A target longitudinal speed of sound among crystals of space group P-3m1

The target is a longitudinal speed of sound of 10.402 km/s, within 0.200 km/s. The candidates are 11 crystals of space group P-3m1. Each is calculated in turn with MACE-MPA-0 in MACE.

Each candidate's volume per atom was calculated before. The values are listed here.

```
candidate,volume per atom (Å³)
Ta3Nb3P4C2,14.167
Ti3C2N,9.998
MnFe5,10.696
Ba3Ru2SnO9,13.935
TaMo3N4,10.204
Ti4Nb2CN5,10.035
CrW2MoN4,9.681
Hf2TiC2N,11.510
CuIr,13.462
HfTi2Pb3O9,13.289
LaYTi2O6,13.554
```

We limit the rule to crystals of space group P-3m1. For these, earlier results show that a larger volume per atom mostly means a lower longitudinal speed of sound. The next candidate is chosen accordingly.

1. The search begins with Ta3Nb3P4C2. It gives 5.253 km/s.
2. The result lies below the target. So we move to a smaller volume per atom. Ti3C2N, with 9.998 Å³, gives 10.441 km/s.

This crystal is the one we were looking for. The search ends.